## Search over biaxial strain in the (001) plane for a target volume per atom of ZrCo2 (cubic Laves)

Target: a volume per atom of 14.06 Å³ (within 0.01 Å³) for ZrCo2 (cubic Laves). The biaxial strain in the (001) plane is varied and each setting is calculated with EAM in LAMMPS 22 Jul 2025. The entries for this crystal cover 0, +0.5, +1 and +1.5 % and no other settings.

First run: 0 %, giving 13.88 Å³. The current result is too low, and stretching a crystal usually gives it more volume. The search therefore moves to +0.5 %. This gives 13.94 Å³. By linear estimate from the last two runs, the target lies near +1.50 %. The run at +1.5 %, the closest setting available, gives 14.06 Å³. With this run the target of 14.06 Å³ is reached within the tolerance, after three runs in all.